At which pressure does the volume per atom of InP (zinc blende) come to 24.578 Å³, within 0.090 Å³? I settle this with WC calculations in GPAW. The protocol allows runs at 0, 2, 4 and 6 GPa and at no other settings.

I begin with a run at 0 GPa and obtain 25.285 Å³. The result so far is too high. Since pressure lowers the volume per atom, I move to 4 GPa, which gives 24.002 Å³. A straight line through the last two runs reaches the target at about 2.2 GPa. The nearest available setting is 2 GPa, which gives 24.598 Å³. The result lies within the tolerance. I end the search after three runs.

The following table records each of the runs above, in the order in which they were made.

```
pressure (GPa)  volume per atom (Å³)
0                             25.285
4                             24.002
2                             24.598
```